# Searching crystals of space group R3m for a given band gap

Which of 11 crystals of space group R3m has a band gap of 0.4 eV, within 0.1 eV? I calculate the band gap with LDA in Quantum ESPRESSO, one candidate at a time. For each candidate, the formation energy is known from earlier calculations and is given here.

| candidate | formation energy (eV/atom) |
|---|---|
| Y2ScGaN4 | -1.63 |
| Ge2Pb5C3 | 0.57 |
| Al3GaAsP3 | -0.51 |
| MgPbSe2 | -0.70 |
| Zn3BeHg3S7 | -0.59 |
| YSc2In2N5 | -1.35 |
| AlIn4As2P3 | -0.25 |
| TaCo3CuW | -0.04 |
| Ge2Sn5C3 | 0.45 |
| Ge9Sn | 0.03 |
| Ti5AlRuC3 | -0.76 |

Earlier results on crystals of space group R3m link a higher formation energy to a smaller band gap in most cases, and I rely on that when picking candidates.

For MgPbSe2, the first crystal I calculate, the result is 1.0 eV. Since the value is too high, I choose a crystal with a higher formation energy, namely Ge9Sn at 0.03 eV/atom. Its result is 0.0 eV. The linear estimate from the last two results is a formation energy of about -0.26 eV/atom. Among the remaining crystals, AlIn4As2P3 with -0.25 eV/atom is nearest, and its result is 0.4 eV. This candidate is the one I wanted, found after three runs.